The strain along [111] under uniaxial stress that gives ZnS (zinc blende) a chosen volume per atom

At which strain along [111] under uniaxial stress does the volume per atom of ZnS (zinc blende) reach 19.09 Å³? A deviation of 0.02 Å³ is allowed. The runs use PBEsol in Quantum ESPRESSO 7.5. The settings at which a calculation may be performed are restricted to -1.5, -0.75, 0, +0.75 and +1.5 %.

A first calculation at 0 % gives 19.15 Å³.

So far the result was too high. It is known that stretching a crystal usually gives it more volume. That pointed to -1.5 % as the next setting. The run gave 19.02 Å³.

The last two runs give a straight line. That line hits the target at roughly -0.69 %. So the next run is at -0.75 %. It yields 19.09 Å³.

The value is close enough to the target. No further runs are needed.